A search among crystals of space group I-4m2 for a chosen formation energy

Among 13 crystals of space group I-4m2, we look for a formation energy of −0.3531 eV/atom, within 0.0800 eV/atom. Calculations with r2SCAN in VASP test the candidates one after another.

We already have the mean atomic mass for all candidates:

| candidate | mean atomic mass (u) |
|---|---|
| TlAgTe2 | 141.9 |
| SnSbO4 | 50.7 |
| ZrHfSiGeO8 | 41.5 |
| Hg5TeSe2S2 | 135.3 |
| TlAgSe2 | 117.5 |
| GaSi | 48.9 |
| MgZn4O5 | 36.6 |
| TlAgS2 | 94.1 |
| CaMgHN | 19.8 |
| Hg5Se2S3 | 125.7 |
| Ga2InSbAs2 | 87.6 |
| Sc2GeS4 | 41.5 |
| SrScSi4 | 40.8 |

Earlier results for crystals of space group I-4m2 show a trend. Those with a higher mean atomic mass mostly have a higher formation energy. This guides the choice. First up: TlAgTe2, with a formation energy of −0.0527 eV/atom. That is too high. So a crystal with a lower mean atomic mass comes next: Hg5Se2S3, whose mean atomic mass is 125.7 u. It gives −0.2089 eV/atom. Next comes a linear estimate: a mean atomic mass of about 110.7 u. That points to TlAgSe2, whose mean atomic mass is 117.5 u. It gives −0.0280 eV/atom. The result for TlAgSe2 moved away from the target. The rule of thumb failed here. Mean atomic mass is not all that counts. The search goes on. With the result above the target, we continue with TlAgS2, whose mean atomic mass is lower at 94.1 u. It gives 0.0526 eV/atom. This goes against the rule of thumb. TlAgS2 moved the result away from the target. Other factors matter besides mean atomic mass. The search continues. Since the value is too high, the search moves to a lower mean atomic mass. The choice is Ga2InSbAs2 (87.6 u), which gives −0.3326 eV/atom. This is within the tolerance. It is the crystal we were looking for.